Matching a target surface energy within a set of films that contain iron

Which of 12 films that contain iron has a surface energy of 3.02 J/m², within 0.04 J/m²? We calculate the surface energy one candidate at a time with PBEsol in VASP.

For each candidate, the mean nearest-neighbour distance is known from earlier calculations and appears below.

```
candidate       crystal structure   film  mean nearest-neighbour distance (Å)
Fe2PdRu(110)               P4/mmm  4.2 Å                                 2.49
TiVFe2(110)                P4/mmm  6.1 Å                                 2.40
FeCo2Ni3(100)                C2/m  8.0 Å                                 2.41
Fe2C(001)                    Pnnm  4.2 Å                                 1.86
Fe2Ni3Ru(110)              P4/mmm  5.3 Å                                 2.44
FeCo3(110)                   Pmmm  4.0 Å                                 2.37
FeNiB2(010)                Pmc2_1  7.8 Å                                 1.91
FeB(001)                     Cmcm  8.9 Å                                 1.94
Fe3Ni2Pt(100)                Cmmm  3.6 Å                                 2.41
FeCo(100)                    Cmmm  7.0 Å                                 2.36
FeNi2(110)                   Pmmm  6.0 Å                                 2.43
La2FeS2O2(010)               C2/m  3.9 Å                                 2.12
```

Earlier results give us a hint for films that contain iron. Those whose mean nearest-neighbour distance is larger mostly have a surface energy that is lower, so we pick candidates with that in mind.

The search begins with Fe2PdRu(110), which gives 2.15 J/m². Since the result is below the target, we pick a crystal with a smaller mean nearest-neighbour distance, namely La2FeS2O2(010) (2.12 Å). It gives 0.85 J/m². The rule of thumb does not hold for La2FeS2O2(010), whose result moved away from the target. Other factors besides the mean nearest-neighbour distance matter, so we carry on. We need to go up, so we try a smaller mean nearest-neighbour distance: Fe2C(001) at 1.86 Å, which gives 3.00 J/m². With this result within the tolerance, we have found our crystal after three runs in total.